The question is what share of In replaced by Ga brings the lattice parameter a of InP (rock salt) to 5.3331 Å, give or take 0.0200 Å. It is settled by r2SCAN calculations in the unnamed code. No setting other than 0, 25, 50, 75 and 100 % can be run.

At 75 %, the first calculation gives 5.2294 Å. The value is below the target. With only one run the direction is unclear, so 100 % is tried next, giving 5.1151 Å. On a linear estimate the target lies at about 52 %. The nearest setting that can be used is 50 %. It gives 5.3300 Å. This lies close enough to the target of 5.3331 Å, and the search stops after three runs.